The lattice parameter a of RuSe2 (Pa-3) should come to 5.9978 Å, within 0.0060 Å. The question is which share of Ru replaced by Ir achieves this. Runs with PBEsol in GPAW are used to find out. Only 0, 25, 50, 75 and 100 % can be used. Other settings are not available for runs.

The first run is at 100 %. It gives 6.0081 Å. The first run used the setting at one end of the range. Its value was too high. Only settings on one side remain. The next run uses 75 %. It gives 5.9805 Å. 75 % and 100 % are neighbouring settings. The target of 5.9978 Å lies between their results. Neither result is within the tolerance. The closest is 100 %, at 6.0081 Å. A straight line between the two results reaches the target at about 91 %.